### Screening crystals of space group Cmm2 that contain sulfur by band gap

Using PBEsol in GPAW, we calculate the band gap of candidates from a set of 10 crystals of space group Cmm2 that contain sulfur, one at a time, until one lies within 0.09 eV of 1.30 eV. Before running these calculations, we relaxed all structures with r2SCAN. For every candidate, the mean atomic mass is known beforehand and listed here.

```
candidate	mean atomic mass (u)
Mg3Be3Cd2S8	36
Zn3CdTe2S2	78
Mg3Zn2BeCd2S8	43
CdHg3Te2S2	129
Mg3Zn3Cd2S8	47
Cu3AsSe2S2	61
TaCu3Se2S2	74
TaAu3Te2S2	136
Be3CdTe2S2	57
CdPb3Te2S2	132
```

For crystals of space group Cmm2 that contain sulfur, earlier results suggest that the mean atomic mass and the band gap move in opposite directions: a higher mean atomic mass mostly means a smaller band gap. The choice of candidate follows this rule.

The search begins with Mg3Zn2BeCd2S8. Its band gap is 2.24 eV. We are above the target. The next crystal, Zn3CdTe2S2, has a higher mean atomic mass (78 u) and gives 0.66 eV. A linear estimate from the last two results points to a mean atomic mass of roughly 64 u. The closest candidate left is Cu3AsSe2S2, at 61 u, which gives 0.00 eV. The result for Cu3AsSe2S2 breaks the rule of thumb, a reminder that the mean atomic mass is not the only factor. The search continues. To bring the result up, we choose Mg3Zn3Cd2S8, whose mean atomic mass of 47 u is lower. Its result is 2.04 eV. Fitting a straight line to the last two results gives a mean atomic mass of about 52 u. The best match left is Be3CdTe2S2 (57 u), which comes out at 1.25 eV. With this result, the crystal we were after has been found.